## Which strain along [100] under uniaxial stress gives Al2Ga2As3P (Cm) the volume per atom we want

At what strain along [100] under uniaxial stress does Al2Ga2As3P (Cm) reach a volume per atom of 22.02 Å³, to within 0.03 Å³? I run PBEsol calculations in VASP 6.6.1 to answer that. The available runs cover -2, -1, 0, +1 and +2 %, with nothing in between.

Starting at 0 %, I get a value of 22.15 Å³.

The value so far is too high. Since stretching a crystal usually gives it more volume, I move to -1 %, which gives 22.02 Å³. That is within the tolerance, and the search stops here.